Calculations with PBEsol in the unnamed plane-wave code search 8 films with (110) faces that contain oxygen for a minimum direct gap of 3.56 eV, within 0.10 eV. One candidate is calculated at a time. The mean nearest-neighbour distance of every candidate is known from earlier calculations. It is listed in the following table.

\begin{tabular}{lrrr}
\hline
candidate & crystal structure & film & mean nearest-neighbour distance (Å) \\
\hline
TaBO4(110) & I4\_1/amd & 13.2 Å & 1.5686 \\
WSnO4(110) & I4\_1md & 4.8 Å & 1.8363 \\
Hf2SO3(110) & – & 11 Å, S at the surface & 2.1184 \\
TaGaO4(110) & I4\_1/amd & 9.1 Å & 1.8664 \\
MgTa2O6(110) & Pmn2\_1 & 8.9 Å & 1.8734 \\
AlWO4(110) & C2/m & 14.5 Å & 1.8736 \\
PaYO4(110) & I4\_1/amd & 5.7 Å & 2.1640 \\
BeO(110) & P4\_2/mnm & 4.9 Å & 1.5383 \\
\hline
\end{tabular}

In films with (110) faces that contain oxygen, the mean nearest-neighbour distance and the minimum direct gap mostly move in opposite directions, as earlier results show. Those with a larger mean nearest-neighbour distance thus tend to have a smaller minimum direct gap. This guided the search.

The search starts with PaYO4(110). The result is 2.93 eV.

The value is too low. The search moves to a smaller mean nearest-neighbour distance. AlWO4(110), with 1.8736 Å, gives 0.78 eV.

For AlWO4(110), the value went the wrong way. So the mean nearest-neighbour distance alone does not decide the result. The search goes on. A result that is too low calls for a smaller mean nearest-neighbour distance. The candidate BeO(110) has 1.5383 Å. It yields 5.13 eV.

This lies above the target. A larger mean nearest-neighbour distance is needed. WSnO4(110) has 1.8363 Å and gives 3.49 eV.

This crystal is the one sought. The search needed four runs in total.